## Finding the strain along [110] under uniaxial stress at which HfO2 (P4_2/mnm) reaches a target volume per atom

We search for the strain along [110] under uniaxial stress at which the volume per atom of HfO2 (P4_2/mnm) equals 12.72 Å³ within 0.01 Å³, using SevenNet-0+D3(BJ) in SevenNet. Runs can only be done at 0, +1, +2 and +3 %. Nothing in between is available.

Starting at 0 %, the calculation returns 12.54 Å³.

So far the result is too low. It is known that stretching a crystal usually gives it more volume. This points to +2 % as the next setting, and it gives 12.72 Å³. This meets the tolerance, which ends the search after two runs.